Find the share of Se replaced by Te for which the density of GeSnSe2 (Pmn2_1) is 5.724 g/cm³, to within 0.020 g/cm³. The density comes from rev-vdW-DF2 calculations in VASP. The available settings are 0, 25, 50, 75 and 100 %. There are no runs at any other setting.

We start at 75 %. That gives 6.048 g/cm³. Too high, and one run alone gives no direction. At 25 % the result is 5.851 g/cm³.

Right direction, too short a step. So we go on to 0 %, which gives 5.724 g/cm³. Inside the tolerance. The search finishes after three runs.